### Finding the pressure that gives LaCu4Pd (R3m) a target volume per atom

We want the volume per atom of LaCu4Pd (R3m) to come to 14.788 Å³, give or take 0.080 Å³, and we look for the pressure that does this. Each run is a PET-OMat-S calculation in UPET. Keep in mind that runs are possible only at 0, 3, 6, 9 and 12 GPa.

The first run, at 0 GPa, gives 16.290 Å³. At this point the value is too high. Recall that pressure lowers the volume per atom. Following this, we move to 3 GPa, which gives 15.815 Å³. Drawing a straight line through the last two points, we expect the target at about 9.5 GPa. At 9 GPa, the nearest setting we can use, the result is 15.080 Å³. The linear estimate from the two latest results is about 11.4 GPa. The closest setting to that is 12 GPa, which gives 14.780 Å³. With this, we are within the tolerance of the target, and no further runs are needed.